For TiO2 (Pnma), the thickness of a film with (010) faces is sought at which the minimum direct gap equals 3.487 eV within a tolerance of 0.030 eV. The calculations are done with PBE in GPAW. Only the settings 3.8, 5.7, 7.5 and 9.4 Å are available for the runs.

Starting at 9.4 Å, the calculation gives 3.081 eV.

The first run, at the extreme setting, gave a value that was too low, which leaves only one direction open. The run at 5.7 Å comes next and yields 3.471 eV.

The result agrees with the target of 3.487 eV within the tolerance, so the search is complete after two runs.